Using PBEsol in the unnamed plane-wave code, we look through 14 crystals that contain tin one by one for a Debye temperature of 264 K, within 20 K.

The table below gives the mean atomic mass of each candidate, which is already known.

```
candidate	structure	mean atomic mass (u)
Si5SnN8	Pm	27
ZnAg2SnSe3S	Cm	84
Sn2TeS3	R-3m	77
Al4SnO8	C2/m	27
In2SnTe	I-42d	119
MgSn2As2	R-3m	82
Sn3PbSeS3	P4/mmm	92
Hf2SiSnO8	I-4m2	53
Ge2SnN4	P2_1/m	46
SiSnN2O	Cc	38
SnO2	I4_1/amd	50
SnC7	P-43m	25
Ge2SnN4	Imma	46
Cu2HgSnTeSeS2	Cm	90
```

Previous results for crystals that contain tin point to a trend: a higher mean atomic mass mostly comes with a lower Debye temperature. The search follows this trend.

Starting with SnC7, the result is 1024 K. Too high, then, so we look for a higher mean atomic mass and pick Sn3PbSeS3 (92 u). The result is 257 K. This crystal is the one sought, which ends the search after two runs.